**Progress report: biaxial strain in the (001) plane and the density of Al4Sb3As (I-42m)**

For Al4Sb3As (I-42m), I want to know at which biaxial strain in the (001) plane the density equals 4.22 g/cm³ to within 0.01 g/cm³. I run UPET with PET-OMAD-S at a series of settings to find out. Runs are possible only at -2.4, -1.2, 0, +1.2 and +2.4 %, so the answer has to come from these settings.

At +2.4 % I get 4.05 g/cm³. The value so far was too low. Since stretching a crystal usually lowers its density, I moved to 0 %, on the side this points to, and obtained 4.15 g/cm³.

On a linear estimate through the last two runs, the target lies at about −1.7 %. I used −1.2 %, the nearest available, and obtained 4.20 g/cm³. The direction was right, but the step was too short. The next run, further on at −2.4 %, gives 4.25 g/cm³. No setting meets the tolerance. The target of 4.22 g/cm³ lies between the results for −2.4 % and −1.2 %, which are neighbours among the available settings, but neither result is close enough. The closer of the two is −1.2 %, at 4.20 g/cm³. A straight line between the two results reaches the target at about −1.7 %.